# Finding the biaxial strain in the (0001) plane at which Zn3CdO4 (P3m1) has the desired mean nearest-neighbour distance

At what biaxial strain in the (0001) plane does the mean nearest-neighbour distance of Zn3CdO4 (P3m1) reach 2.012 Å, within 0.001 Å? This is determined by calculations with MACE-MPA-0 in MACE. Runs can be carried out at the following settings only: -1.5, -0.75, 0, +0.75 and +1.5 %.

A first run is made at 0 %. It gives 2.020 Å. The value obtained is too high. Physically, stretching a crystal usually moves its atoms apart. The search accordingly proceeds to -0.75 %, with a result of 2.017 Å. Drawing a straight line through the last two results places the target at about -2.00 %. The run is made at -1.5 %, the nearest setting, and gives 2.012 Å. This is within the tolerance, and the search ends here.

The following table gives every run described so far, in order of execution.

| strain (%) | mean nearest-neighbour distance (Å) |
|---|---|
| 0 | 2.020 |
| -0.75 | 2.017 |
| -1.5 | 2.012 |